We searched for the share of In replaced by Al that gave GaInO3 (P6_3/mmc) a band gap of 1.44 eV, within 0.06 eV. The calculations used PBE in VASP 6.6.1. The answer had to come from runs at 0, 25, 50, 75 and 100 %. Those were the only settings allowed.

A first run at 50 % came out at 1.97 eV. This was too high. With one run only, the direction was unknown. A run at 100 % gave 2.63 eV. A straight line through the last two runs reached the target at about 10 %. The nearest available setting was 0 %. It gave 1.30 eV. The runs at 0 % and 50 % bracketed the target. The next run was at 25 %, in between. It gave 1.61 eV. The search ended without a match. 0 % and 25 % sat next to each other, and the target of 1.44 eV lay between their results. Both missed the tolerance. 0 % was closer and gave 1.30 eV. Straight-line interpolation placed the target near 11 %.

Here is the full record of runs, from first to last.

| share replaced (%) | band gap (eV) |
|---|---|
| 50 | 1.97 |
| 100 | 2.63 |
| 0 | 1.30 |
| 25 | 1.61 |